At which pressure does CoCuAu2 (C2/m) attain a lattice parameter a of 8.695 Å, to within 0.007 Å? This was determined from CHGNet 0.3.0 calculations performed with the chgnet package. Calculations are available only at the following settings: 0, 3, 6 and 12 GPa.

An initial calculation at 0 GPa yields 8.735 Å.

Because pressure usually shortens the lattice parameters, a value that is too high indicates on which side the target lies. The next run was therefore made at 6 GPa and yielded 8.656 Å.

The straight line through the last two points meets the target at roughly 3.0 GPa. We therefore ran 3 GPa, the nearest available setting, and obtained 8.694 Å.

With the target of 8.695 Å reproduced within the tolerance, the search is complete.